## Selecting from crystals that contain lanthanum by band gap

Using PBE in GPAW 26.7.0, we calculate the band gap of 9 crystals that contain lanthanum one at a time until we find one that reaches 2.478 eV within 0.200 eV. Before these calculations were made, the crystal structures had been relaxed with a different method, PBEsol.

To steer the search we use the mean atomic mass, which is already known for every candidate, as shown in the table below.

```
candidate,structure,mean atomic mass (u)
LaCo2P2,I4/mmm,64
RbLaSi4,C222_1,56
La2YNbO7,Ama2,52
LiLaAg4Ge4,P4mm,87
NaLaSn2O6,P4/mmm,50
LaCuO2,R-3m,59
LaGa2,P6/mmm,93
LaYCl6,P-6,55
KLaC2O6,Cm,30
```

For crystals that contain lanthanum, earlier results suggest that the mean atomic mass and the band gap tend to move in opposite directions: a higher mean atomic mass mostly comes with a smaller band gap. This helps us choose among the candidates. Beginning with LaYCl6, we find a band gap of 4.053 eV. This is too high, so a crystal with a higher mean atomic mass is chosen next: LaCo2P2, with a mean atomic mass of 64 u. It gives 0.000 eV. The straight line through the two most recent results reaches the target at a mean atomic mass of about 58 u. Choosing the nearest remaining crystal, LaCuO2 with 59 u, we find 2.476 eV. Since this is within the tolerance of the target, this crystal is the one we were looking for.